# The density of crystals of space group Cmce: a screening study

This search looks among 10 crystals of space group Cmce for a density of 1.586 g/cm³ within 0.300 g/cm³. Candidates are taken one by one, and each is calculated with PBEsol in VASP. The following table lists the candidates together with their known mean atomic mass.

```
candidate  mean atomic mass (u)
Si                        28.09
Cr                        52.00
Ru                       101.07
Sb                       121.76
H                          1.01
F                         19.00
V                         50.94
Te                       127.60
Cu                        63.55
Na                        22.99
```

Earlier results for crystals of space group Cmce show that those with a higher mean atomic mass mostly have a higher density, and we use this to guide the choice.

1. The first candidate is H, and its density comes out as 0.120 g/cm³.
2. The result is too low. Going to a higher mean atomic mass leads us to Na (mean atomic mass 22.99 u), with a result of 1.064 g/cm³.
3. A linear estimate from the last two results places the target near a mean atomic mass of 35.14 u. The nearest remaining candidate is Si (28.09 u), which yields 2.818 g/cm³.

The outcome of this search is negative. Based on the results in hand and on the rule that steered the choice of candidates, we expected the right crystal to have a mean atomic mass somewhere between 22.99 u and 28.09 u. The remaining candidates all lie outside that range, so no further run was set up. Of the crystals computed, Na gave the nearest value, 1.064 g/cm³.